### Tuning the minimum direct gap of W2Mo2Se7S (Cm) through the biaxial strain in the (100) plane

At which biaxial strain in the (100) plane does the minimum direct gap of W2Mo2Se7S (Cm) come to 1.321 eV, within 0.007 eV? This is determined here by calculations with r2SCAN+rVV10, carried out in the unnamed plane-wave code. All crystals were first relaxed with PBE+D3(BJ), and the calculations were then performed on the relaxed structures. Only the settings -1.5, -0.75, 0, +0.75 and +1.5 % were available for the runs.

At 0 %, the first calculation gives a value of 1.362 eV. The first value lies above the target, but with only one point the direction is unclear. A second run at -1.5 % gives 1.278 eV. A linear estimate from the last two results places the target near -0.73 %, so the next run is at -0.75 %, the closest available setting. It yields 1.325 eV. The result lies within the tolerance, and the search is complete after three runs.